# Selecting from crystals that contain tungsten a crystal with a chosen minimum direct gap

We now seek, among 11 crystals that contain tungsten, a crystal with a minimum direct gap of 1.52 eV, allowing 0.03 eV. The minimum direct gap is obtained with optB88-vdW in CP2K 2026.2 for one candidate after another. The table below lists the formation energy of each candidate, as known from earlier calculations.

```
candidate	formation energy (eV/atom)
W2TeSe3 (Imm2)	-0.38
WMoS4 (Pmma)	-1.06
WSe2 (P6_3/mmc)	-0.54
W3Te5S (Cm)	-0.19
WMoS4 (Cm)	-1.10
WMo3S8 (Imm2)	-1.07
W2TeSe3 (C2/m)	-0.38
W2Mo2TeSe7 (Pm)	-0.53
WMo3Te8 (Imm2)	-0.14
WMo3Te8 (P-6m2)	-0.12
W2Mo2Te5S3 (Pm)	-0.41
```

Among crystals that contain tungsten, a higher formation energy has mostly gone together with a smaller minimum direct gap in earlier results, and the search makes use of this.

We begin with W2TeSe3 (C2/m) and obtain 1.20 eV.

Too low. Following the rule of thumb, we choose WSe2, whose formation energy of −0.54 eV/atom is lower, and find 1.44 eV.

To bring the value up, we move to a lower formation energy and take WMoS4 (Pmma), at −1.06 eV/atom. The calculation gives 1.53 eV.

Its result lies within the tolerance of the target, so this is the crystal sought, found after three runs.